Search for the biaxial strain in the (0001) plane that gives HfSiC2 (R3m) a target density

At which biaxial strain in the (0001) plane does HfSiC2 (R3m) have a density of 7.19 g/cm³? A deviation of up to 0.03 g/cm³ is accepted. The search uses r2SCAN calculations run in VASP 6.6.1. Runs are possible only at the following settings: -2.4, -1.2, 0, +1.2 and +2.4 %.

A first run at 0 % gives 7.31 g/cm³.

Status: the value is too high. Known relation: stretching a crystal usually lowers its density. Next setting: +2.4 %. Result: 7.06 g/cm³.

By a straight line through the last two points, the target lies near +1.2 %. +1.2 % is the nearest setting available. It yields 7.18 g/cm³.

This lies within the tolerance. The search ends after three runs.